# A target ionisation energy among films with (110) faces

Among 10 films with (110) faces, find one with an ionisation energy of 5.8 eV to within 0.1 eV. Each candidate needs its own r2SCAN calculation in VASP.

Below is the band gap for each candidate. These values come from earlier calculations.

\begin{tabular}{lrrr}
\hline
candidate & crystal structure & film & band gap (eV) \\
\hline
CsCl(110) & CsCl type & 5.6 Å & 5.12 \\
LiCl(110) & rock salt & 3.6 Å & 6.05 \\
CdGeAs2(110) & I-42d & 4.2 Å & 1.15 \\
YAsO4(110) & I4\_1/amd & 7.5 Å & 4.23 \\
SrCaPCl(110) & P4/mmm & 9.1 Å & 1.16 \\
SnPbTe2(110) & P4/mmm & 9.5 Å & 0.46 \\
NaNO2(110) & Imm2 & 11.9 Å & 2.79 \\
BaWO4(110) & I4\_1/amd & 5.7 Å & 5.12 \\
InCuTe2(110) & I-42d & 4.5 Å & 1.21 \\
MgO(110) & zinc blende & 16.3 Å & 3.59 \\
\hline
\end{tabular}

In films with (110) faces, band gap and ionisation energy mostly move together. Those with a larger band gap tend to have a higher ionisation energy. We choose with this in mind.

1. Start with LiCl(110). The calculated ionisation energy is 7.4 eV.
2. The result is above the target. We move to MgO(110), with a smaller band gap of 3.59 eV. Its result is 5.8 eV.

The search ends here. This crystal is the one.